The task is to find which of 11 crystals of four elements has a maximum zone-centre phonon frequency without LO shift of 743 cm⁻¹, within 20 cm⁻¹. The maximum zone-centre phonon frequency without LO shift is calculated for one candidate at a time, with MACE-MPA-0 in MACE.

For each candidate, the mean nearest-neighbour distance is known from previous calculations. The table collects these values.

| candidate | mean nearest-neighbour distance (Å) |
|---|---|
| BaSc2TiO6 (R32) | 2.00 |
| Fe2Ni6Pd3Pt (Pmm2) | 2.57 |
| HfPtSe2S2 (Imm2) | 2.49 |
| Hf2CoRu3Si4 (C222) | 2.46 |
| Sr2CuTeO6 (Fm-3m) | 2.14 |
| Sr4CuAgO8 (C2/m) | 2.12 |
| Sr3CaPtO6 (R-3c) | 2.24 |
| BaGa2SnO6 (P4/mmm) | 2.11 |
| CoPdIr2Si8 (R-3m) | 2.41 |
| BaMnPbBi (Imm2) | 3.16 |
| SiGePb2O8 (Pm) | 1.95 |

The candidates are crystals of four elements. For such crystals of four elements, earlier results link a larger mean nearest-neighbour distance with a lower maximum zone-centre phonon frequency without LO shift in most cases. The choice relies on this link.

BaGa2SnO6 is calculated first. Its maximum zone-centre phonon frequency without LO shift is 678 cm⁻¹.

That is too low. The next candidate has a smaller mean nearest-neighbour distance. It is BaSc2TiO6, with a mean nearest-neighbour distance of 2.00 Å. It gives 731 cm⁻¹.

That is the crystal looked for. No further candidates are needed.